Problem: at which biaxial strain in the (100) plane does the strain normal to the plane of AlCuPt2 (P4/mmm) reach −1.05 %, within 0.10 %? Calculations with PBE in VASP answer this. Runs can be carried out at -1, -0.5, +0.5 and +1 % and at no other setting.

The search begins at −0.5 %, where the value is 0.51 %. With the value too high, the next setting is chosen on the side indicated by physics: a crystal that is stretched in a plane usually gets thinner across it. This gives +0.5 %, with the result −0.51 %. A line through the last two points meets the target at about +1.03 %. The run at +1 %, the nearest setting, yields −1.02 %. The deviation from the target −1.05 % is within the tolerance. The search ends here.